We want the pressure at which Hg2TeO3 (Pma2) has a band gap of 1.35 eV, give or take 0.03 eV, and find it with PBE+D3(BJ) in VASP. We can run calculations at 0, 0.5, 1, 1.5 and 2 GPa and at no other settings.

The first run, at 0 GPa, gives 1.89 eV.

The first run used the setting at one end of the range, and its value came out too high. That leaves only the settings on one side, so 0.5 GPa is tried next. It gives 1.77 eV.

On a straight line through the two most recent points, the target would be met at about 2.25 GPa. The closest available setting, 2 GPa, gives 1.35 eV.

This meets the target of 1.35 eV within the tolerance, so no further runs are needed.

For reference, all runs are set out here in chronological order.

```
pressure (GPa)  band gap (eV)
0                        1.89
0.5                      1.77
2                        1.35
```